A search among crystals that contain titanium for a crystal with a given formation energy

Among 16 crystals that contain titanium, we seek one whose formation energy equals -3.213 eV/atom within 0.100 eV/atom, evaluating the candidates one after another with PBEsol in VASP. For each candidate, the mean nearest-neighbour distance has already been calculated, and these values are collected in the following table.

```
candidate	mean nearest-neighbour distance (Å)
Ti2GaB (P6_3/mmc)	2.3397
TiWO4 (P-42_1m)	1.9625
Rb4TiSe4 (P-43m)	2.8458
Ti5In2CoN2 (I4/mmm)	2.1898
Ti2SiGe (C222)	2.5031
Zr2TiO6 (Immm)	2.1158
Ti2MnNi3O8 (R-3m)	1.9063
LuTiGe (P4/nmm)	2.7737
TiV3N4 (Pm-3m)	2.0543
Sr2ZrTiO6 (I4/m)	2.0994
CaSc2TiO6 (Imm2)	1.9607
TiSiO4 (Pmn2_1)	1.8237
ZrTi3O8 (Immm)	1.9585
TiCrSiC (R3m)	2.1328
Ti3Al2Cu (P2/m)	2.7177
Ti3TaSi8 (Cm)	2.4883
```

Since earlier results for crystals that contain titanium show a larger mean nearest-neighbour distance mostly accompanying a higher formation energy, the search among them relied on this tendency.

The search starts with Sr2ZrTiO6, for which the formation energy is -3.337 eV/atom.

The value falls short of the target, so the next candidate has a larger mean nearest-neighbour distance. This is TiCrSiC, with 2.1328 Å, and it gives -0.463 eV/atom.

To bring the result down, we choose a crystal with a smaller mean nearest-neighbour distance, Zr2TiO6 at 2.1158 Å, which gives -3.290 eV/atom.

That places it within the tolerance, and the search concludes after three runs.